Uniaxial stress of Sb2TeSe2 (R-3m) as a function of strain along [0001] under uniaxial stress

Here the uniaxial stress of Sb2TeSe2 (R-3m) should come out at -0.8 GPa, within 0.1 GPa. The unknown is the strain along [0001] under uniaxial stress. We search for it with rVV10 runs in the unnamed code. Calculations can be run at -2, -1, +1 and +2 %, and at no other setting.

To begin, we take +1 %. This yields 0.3 GPa. The result so far is too high. Physics gives a guide here: more stretching needs more tensile stress. Following it, we choose -2 % and obtain -0.7 GPa. That is close enough to -0.8 GPa. The search stops after two runs.